# Pressure required for a target lattice parameter c of HfB2 (P6/mmm)

Target: a lattice parameter c of 3.432 Å for HfB2 (P6/mmm), within 0.002 Å, set by pressure. Runs use r2SCAN in VASP. The choice of setting is restricted to 0, 2.5, 5 and 10 GPa.

At 0 GPa, the first result is 3.479 Å.

With the value too high and given that pressure usually shortens the lattice parameters, the next run uses 2.5 GPa. It gives 3.466 Å.

The last two runs, joined by a straight line, reach the target at about 9.0 GPa. The run at 10 GPa, the nearest setting, yields 3.431 Å.

The result is within the tolerance, so the search stops here, after three runs.